Using PET-OMat-S in UPET 0.3.1, I searched for the biaxial strain in the (001) plane at which Y2ScInN4 (P2/m) has a density of 6.20 g/cm³, within 0.01 g/cm³. I can only run the calculation at the following settings: -2.4, -1.6, -0.8 and 0 %.

The first run, at 0 %, gives 6.05 g/cm³.

The current value is too low. From physics, stretching a crystal usually lowers its density. The next setting is therefore -1.6 %, and there the value is 6.20 g/cm³.

That result lies close enough to the target of 6.20 g/cm³, and the search stops after two runs.